Here 14 crystals of space group I-4m2 are screened for a minimum optical phonon frequency of 17 cm⁻¹, with a tolerance of 3 cm⁻¹, by calculating one candidate after the other with PET-OMat-S in UPET 0.3.1. The candidates and their bulk moduli, as obtained in earlier calculations, are as follows:

```
candidate   bulk modulus (GPa)
Mg4CdO5                  108.8
Al3P2N                   105.5
Si7Ge3                    77.4
Zn4CdSe3S2                57.6
Ge2SnPb2C                 49.4
Ga2InSbN2                 81.7
In5Sb3As2                 41.7
CaCoNiSn2                 66.3
AlIn2N3                  139.4
Ga2InSbAs2                49.4
Hg5TeSe2S2                41.9
Mg3Se2S                   48.0
Ga2InSbP2                 56.3
Zn4CdO5                  119.7
```

Since earlier results for crystals of space group I-4m2 show that a higher bulk modulus mostly comes with a higher minimum optical phonon frequency, that relation is used to decide which candidate to try.

The first candidate is Mg4CdO5, and its minimum optical phonon frequency comes out at 77 cm⁻¹.

As the result lies above the target, the search continues with Hg5TeSe2S2, where the bulk modulus is lower at 41.9 GPa, and obtains 16 cm⁻¹.

This crystal fits the requirement, so no further candidates need to be checked.